# Log: screening films with (11-20) faces by electron affinity

Goal: among 11 films with (11-20) faces, one with an electron affinity of 3.83 eV, within 0.06 eV. I run LDA in CP2K on the candidates one after the other. The crystal structures had been relaxed with PBE before these calculations. Here is the band gap of each candidate, as known from earlier work:

| candidate | crystal structure | film | band gap (eV) |
|---|---|---|---|
| CdSnTe3(11-20) | R3m | 8.7 Å | 0.683 |
| MgZnO2(11-20) | P3m1 | 9.9 Å | 1.879 |
| Al2Ga3Sb5(11-20) | R3m | 8.8 Å | 0.691 |
| ZnCd2Hg2Te5(11-20) | R3m | 6.9 Å | 1.172 |
| K2Pb2SbP(11-20) | P3m1 | 8.9 Å | 0.380 |
| ScGaN2(11-20) | P3m1 | 6.8 Å | 1.912 |
| CdSiAs2(11-20) | R3m | 8.3 Å | 0.331 |
| MgPbSeS(11-20) | R3m | 6.1 Å | 0.623 |
| Al2SbP(11-20) | R3m | 4.1 Å | 1.849 |
| AlBN2(11-20) | P3m1 | 8.6 Å | 2.771 |
| Al4GaSb2As3(11-20) | R3m | 4.2 Å | 1.653 |

For films with (11-20) faces, earlier results suggest that when the band gap is larger, the electron affinity is mostly smaller. That guides my next pick.

The first candidate is CdSiAs2(11-20), and its electron affinity comes out as 4.65 eV. Too high. I moved to ZnCd2Hg2Te5(11-20), whose band gap is larger (1.172 eV), and got 4.17 eV. Linear estimate: band gap about 1.768 eV. Nearest remaining: Al2SbP(11-20), 1.849 eV. Result: 3.86 eV. Close enough to 3.83 eV. This is the one.